At what share of Mg replaced by Ag would the lattice parameter a of LaMg3 (Fm-3m) reach 7.34 Å, within 0.05 Å? Calculations with r2SCAN in VASP were used to find out. Only a fixed set of settings was available for the simulations: 0, 33.3, 66.7 and 100 %.

The first run, at 33.3 %, gave 7.23 Å. Since the result fell short and a single run said nothing about the direction, 100 % was tried next. It gave 7.14 Å. That step went the wrong way, so the next run was at 0 %, on the other side. It gave 7.49 Å. The search ended without a match. Between 0 % and 33.3 %, adjacent in the list of settings, the result passed through 7.34 Å, but neither run was close enough. The nearer result belonged to 33.3 %, at 7.23 Å. Drawing a straight line between the two suggested the target would be reached at roughly 19 %.